We look for the crystal among 9 point defects in crystals that contain nitrogen whose change in volume per atom is 1.1 %, within 0.1 %, and calculate the change in volume per atom of one candidate at a time with r2SCAN in the unnamed plane-wave code. Earlier calculations give the distance to the site's neighbours of each candidate, as the table below lists.

| candidate | crystal structure | defect | mean distance to neighbours (Å) |
|---|---|---|---|
| Ti3CN2 | P-3m1 | 25% B | 2.2205 |
| Al4Ga2P3N3 | P3m1 | In-doped, cell of 48 atoms | 2.4180 |
| B7P2N5 | R3m | 25% Te | 2.6366 |
| Nb4N5 | I4/m | P-doped, cell of 36 atoms | 2.4186 |
| Sc3GaN4 | R-3m | C-doped, cell of 32 atoms | 2.1965 |
| Li2MnN2 | P-3m1 | 4.17% C | 2.0078 |
| AlGa2PN2 | P3m1 | C-doped, cell of 36 atoms | 1.9809 |
| YN | rock salt | 3.7% Sr | 2.5746 |
| MoN | WC type | V-doped, cell of 36 atoms | 2.1287 |

The choice follows a trend from earlier results for point defects in crystals that contain nitrogen: those with a larger distance to the site's neighbours mostly have a larger change in volume per atom. The first candidate is C-doped AlGa2PN2, and its change in volume per atom is −0.6 %. That is too low, so the next candidate has a larger distance to the site's neighbours: V-doped MoN, at 2.1287 Å. It gives −0.8 %. For V-doped MoN, the value moves the wrong way despite its distance to the site's neighbours, which shows the limits of the rule of thumb. The search continues. To raise the result, the next candidate is In-doped Al4Ga2P3N3, whose distance to the site's neighbours of 2.4180 Å is larger. It gives 1.1 %. With this result, the search has found the crystal it looks for.